This search varies the biaxial strain in the (010) plane for GeBiSbTe4 (C2/m) until its in-plane stress comes within 0.090 GPa of -0.430 GPa. Each run uses PBEsol in VASP. Runs are possible only at -1, -0.5, +0.5 and +1 %.

The first try uses +1 % and yields 0.928 GPa. The value so far is too high. Since more stretching needs more tensile stress, the next run uses -0.5 %. It gives -0.475 GPa. The result is close enough to the target of -0.430 GPa. The search stops here. To reach -0.430 GPa exactly, interpolation suggests a setting of about -0.452 %.